Candidates are calculated one after another until one has a static permittivity of 10.9, within 0.3. The pool holds 9 crystals of two elements. The method is PBE+D3(BJ) in ABINIT. The following table shows the minimum direct gap for each candidate. The values come from earlier calculations.

\begin{tabular}{lr}
\hline
candidate & minimum direct gap (eV) \\
\hline
BiBr3 (C2/m) & 2.687 \\
BiI3 (C2/m) & 2.318 \\
BiCl3 (C2/m) & 3.186 \\
PbI2 (CdI2 type) & 2.187 \\
SiS2 (I-42d) & 2.987 \\
MgBr2 (CdI2 type) & 4.383 \\
SiS2 (Ibam) & 2.974 \\
MgI2 (CdI2 type) & 3.750 \\
MgCl2 (CdI2 type) & 5.565 \\
\hline
\end{tabular}

Earlier results for crystals of two elements show a trend. Those with a larger minimum direct gap mostly have a lower static permittivity. This guides the choice of candidate.

Candidate one is MgBr2. The calculated value is 6.2. This is below the target. The next candidate should have a smaller minimum direct gap. The choice is SiS2 (I-42d) (2.987 eV), which gives 7.9. The value is too low. The search moves to a smaller minimum direct gap. For PbI2, with 2.187 eV, the result is 16.2. If the last two results are joined by a straight line, the target corresponds to a minimum direct gap of roughly 2.698 eV. Among those not yet calculated, BiBr3 (2.687 eV) is nearest, and the result is 11.1. This crystal meets the target of 10.9. The search ends here.